The task was to find which of 13 crystals that contain palladium had a maximum atomic spin moment of 2.1 μB, within 0.1 μB. The maximum atomic spin moment was calculated with PBEsol in FLEUR for one candidate at a time. Before these calculations, the structures were relaxed with r2SCAN.

The density of states near the Fermi level of each candidate was already known from earlier calculations and is listed below.

| candidate | DOS within 0.2 eV of the Fermi level (states/eV per atom) |
|---|---|
| FePdTe2 (P-3m1) | 1.25 |
| CoPdPtRu (Pmmm) | 1.53 |
| CoPdPtW (Pmmm) | 1.48 |
| Mn2Pd5Pt (P4/mmm) | 1.03 |
| MnFeNi3Pd3 (Pmmm) | 0.69 |
| MnCoPdPt (Pmmm) | 1.23 |
| CoPd3 (C2/c) | 1.31 |
| CoPd3 (P6_3/mmc) | 1.42 |
| MnPd2Sn (Heusler) | 0.46 |
| NiPd3 (C2/c) | 1.68 |
| MnGaPd2 (Heusler) | 0.49 |
| FeNi2Pd (R3m) | 1.25 |
| FeCoPdPt (Pmmm) | 0.82 |

We used a trend seen in earlier results for crystals that contain palladium: a higher density of states near the Fermi level mostly went with a smaller maximum atomic spin moment.

First, NiPd3 was calculated, giving a maximum atomic spin moment of 1.0 μB.

The result was below the target, and we moved to a lower density of states near the Fermi level with FePdTe2 (1.25 states/eV per atom), which gave 2.6 μB.

From the last two results, a linear estimate pointed to a density of states near the Fermi level of about 1.38 states/eV per atom. Among the remaining candidates, CoPd3 (P6_3/mmc) was closest, with 1.42 states/eV per atom, and its result was 2.1 μB.

This was the crystal we had been looking for, and the search ended there.